We search 9 films with (100) faces that contain oxygen for one whose electron affinity equals 6.085 eV within 0.200 eV. Each candidate in turn gets a calculation with optB88-vdW in SIESTA 5.4.2. We use crystal structures that PBEsol relaxed beforehand. The following table collects the band gap of the candidates, as earlier calculations give it.

\begin{tabular}{lrrr}
\hline
candidate & crystal structure & film & band gap (eV) \\
\hline
Ga2O3(100) & C2/m & 17.9 Å & 2.16 \\
LaNbSi2O8(100) & I-4m2 & 3.4 Å & 1.17 \\
Sr2ZrHfO6(100) & I4/m & 5.7 Å & 3.91 \\
Hf2N2O(100) & C2/m & 17.8 Å & 1.93 \\
GeSnO4(100) & P-42\_1m & 4.6 Å & 2.32 \\
BaZnSO(100) & Cmcm & 3.9 Å & 3.06 \\
ZrO2(100) & Pca2\_1 & 13.1 Å & 3.52 \\
HfGeO4(100) & Cmmm & 6.5 Å & 1.64 \\
SrZrO3(100) & Pnma & 8.7 Å & 3.56 \\
\hline
\end{tabular}

Earlier results for films with (100) faces that contain oxygen guide the search. In these crystals, the electron affinity is mostly smaller when the band gap is larger.

A first calculation for ZrO2(100) yields 3.748 eV.

Too low, so we pick a crystal with a smaller band gap, namely GeSnO4(100) at 2.32 eV. It yields 5.959 eV.

This crystal is therefore the one the search looks for.